I looked for the biaxial strain in the (0001) plane at which FeNiPt (P3m1) has a strain normal to the plane of -0.601 %, allowing 0.100 % either way, using PBEsol in Quantum ESPRESSO. Please keep in mind that the runs are restricted to -2, -1, +1 and +2 %.

A first run at +2 % gave a value of -1.357 %. It is known that a crystal that is stretched in a plane usually gets thinner across it. As the value was too low, the next run used -1 %, and the result was 0.681 %. A linear estimate based on the last two runs gives about +0.9 %, so I took the nearest available setting, +1 %. It gave -0.668 %. With this result the target is met within the tolerance, after three runs.